Calculations with PBEsol in the unnamed plane-wave code are used to determine the biaxial strain in the (001) plane at which the volume per atom of ErNbO4 (I-4m2) equals 14.60 Å³, within 0.02 Å³. The settings at which a calculation may be performed are restricted to -2, -1, 0, +1 and +2 %.

The first run, at -1 %, gives 14.26 Å³. It is known that stretching a crystal usually gives it more volume. With the current value too low, the setting is therefore moved to +1 %, and 14.47 Å³ is obtained. Drawing a straight line through the two most recent results places the target at about +2.2 %. The calculation is carried out at +2 %, the setting closest to this, giving 14.59 Å³. The required value, 14.60 Å³, is reproduced within the tolerance, and the search is concluded.